I look for a band gap of 5.165 eV, within 0.200 eV, among 8 crystals of space group Pm. Each candidate is calculated separately with r2SCAN+D3(BJ) in the unnamed code. I relaxed all crystal structures with r2SCAN before these calculations. The table gives the known mean atomic mass of every candidate.

```
candidate,mean atomic mass (u)
ScZrAg3Hg3,132.7
Ba4ClF7,59.8
Zr3HfSi2C2,66.5
ScAl2GaN4,28.1
AlCu3Ag3Sn,82.5
ZrHf3Si2C2,88.4
Y2ScGaN4,43.6
YScAlGaN4,35.8
```

My choice follows earlier results for crystals of space group Pm, in which the band gap is mostly smaller where the mean atomic mass is higher.

Starting with ScZrAg3Hg3: 0.000 eV.

That is below the target. Next is Ba4ClF7, with a lower mean atomic mass of 59.8 u. Result: 6.717 eV.

Linear estimate: the target lies near a mean atomic mass of 76.6 u. The closest remaining candidate is AlCu3Ag3Sn (82.5 u), which gives 0.000 eV.

The last two results, joined by a straight line, point to a mean atomic mass of about 65.0 u. I pick Zr3HfSi2C2, at 66.5 u, and get 0.000 eV.

I made four runs in total and found nothing. Judging by those results and the search rule, the wanted mean atomic mass lies between 59.8 u and 66.5 u. I have no untried candidate there. The closest I got was 6.717 eV, for Ba4ClF7.